## Search over share of P replaced by Sb for a target density of BP (wurtzite)

Task: find the share of P replaced by Sb at which BP (wurtzite) has a density of 6.20 g/cm³ (tolerance 0.10 g/cm³). Calculations are run with PBEsol in VASP 6.6.1. Runs are possible only at the following settings: 0, 16.7, 66.7, 83.3 and 100 %.

A first run at 83.3 % gives 5.86 g/cm³.

Too low, but one run does not show which way to go. At 100 %, 6.16 g/cm³ is obtained. The value is within the tolerance, and the search was stopped here, after two runs.